## ZnCdSnO4 (Imma): adjusting the strain along [100] under uniaxial stress to reach a given mean nearest-neighbour distance

Our question concerns ZnCdSnO4 (Imma): what strain along [100] under uniaxial stress brings its mean nearest-neighbour distance to 2.0334 Å, give or take 0.0005 Å? To find out, we run LDA calculations in CP2K. The calculations in this exercise can only be run at the following settings: -4.5, -3, -1.5 and 0 %.

At 0 %, where we start, the calculation gives 2.0370 Å. Since the value is too high and stretching a crystal usually moves its atoms apart, there is no need to test settings on the other side. The next run, at -1.5 %, produces 2.0333 Å.

The result is within the accepted tolerance, so we can stop. An interpolation between the runs places the exact value of 2.0334 Å at about -1.46 %.